CdTe (zinc blende): reaching a target net spin moment per atom by varying the share of Cd replaced by Mn

For CdTe (zinc blende), the task is to find the share of Cd replaced by Mn at which the net spin moment per atom comes to 1.31 μB, give or take 0.09 μB. The runs were done with HSE06 in the unnamed code. Keep in mind that we can only run the calculations at 25, 50, 75 and 100 %, so the answer has to be one of those settings.

Starting at 75 %, the value is 1.88 μB. That lies above the target, and from one run there is no way to know the right direction. So I checked 25 %, and it gives 0.62 μB. A linear estimate from the last two runs suggests 52 %. I ran the nearest available setting, 50 %, and got 1.25 μB. That is within the tolerance, so the search stops here.